**Picking one of the crystals that contain zinc by its minimum optical phonon frequency**

Among 9 crystals that contain zinc, which one comes to a minimum optical phonon frequency of 87.4 cm⁻¹, within 5.0 cm⁻¹? To find out, MACE-MPA-0 calculations are run in MACE 0.3.16, one crystal at a time. From previous calculations, the bulk moduli of the candidates are:

```
candidate    structure  bulk modulus (GPa)
Zn2AgBO4         I-42m              145.18
Zn4HgSe2S3         R3m               57.51
Zn7SeS6           Imm2               68.68
Sr3ZnO           Pm-3m               31.03
Mg2ZnHgO4         P4mm              116.63
LiZn2Ru        Heusler               90.63
ZnAl3GaCdO8        R3m              168.60
ZnCu5O6           Amm2               95.01
Ba2ZnHgO4           P2               63.85
```

Among crystals that contain zinc, a higher bulk modulus has mostly gone with a higher minimum optical phonon frequency in earlier results. The search uses this to pick candidates. The first candidate is Sr3ZnO, with a minimum optical phonon frequency of 54.0 cm⁻¹. That is below the target, so the next candidate has a higher bulk modulus: Ba2ZnHgO4, at 63.85 GPa. It gives 17.3 cm⁻¹. The result for Ba2ZnHgO4 moved away from the target, against the rule of thumb. So bulk modulus alone does not settle it, and the search goes on. Since the value lies below the target, we take Zn2AgBO4, whose bulk modulus is higher at 145.18 GPa. Its result is 85.8 cm⁻¹. Since this lies within the tolerance, the search ends with this crystal.